**Tuning the minimum direct gap of BP (wurtzite) through the biaxial strain in the (0001) plane**

Our question concerns BP (wurtzite): what biaxial strain in the (0001) plane brings its minimum direct gap to 2.776 eV, give or take 0.007 eV? To find out, we run RPBE calculations in Elk. The structures entering these calculations come from an earlier relaxation with r2SCAN. Only -1, -0.5, 0, +0.5 and +1 % are available as settings for the runs, and any answer must be chosen from among them.

The first calculation, at 0 %, yields 2.748 eV.

Because the result is too low and a single run says nothing about the direction, we add a run at +1 %. The result is 2.683 eV.

If we draw a straight line through the two most recent results, it meets the target near -0.43 %. We therefore run at -0.5 %, the closest setting we can use, and get 2.781 eV.

This lies within the tolerance of the target, so the search ends here.

The following table gathers the runs just described, keeping the order in which they were done.

```
strain (%)  minimum direct gap (eV)
0                             2.748
1                             2.683
-0.5                          2.781
```